The volume per atom of IrWO6 (P4/mmm) is to be brought to 13.43 Å³, within 0.02 Å³. The required biaxial strain in the (100) plane is found by runs with PBE, done in CP2K 2026.2. Only the settings -1, -0.5, 0, +0.5 and +1 % are available for runs.

The starting point is 0 %. There, 13.51 Å³ is found.

The present value is too high. The side to search is set by a known relation: stretching a crystal usually gives it more volume. Accordingly −1 % is used. It yields 13.35 Å³.

The target is placed at about −0.50 % by a straight line through the last two runs. The run at −0.5 %, the nearest setting, gives 13.43 Å³.

With this, the tolerance is met after three runs. No further runs are made.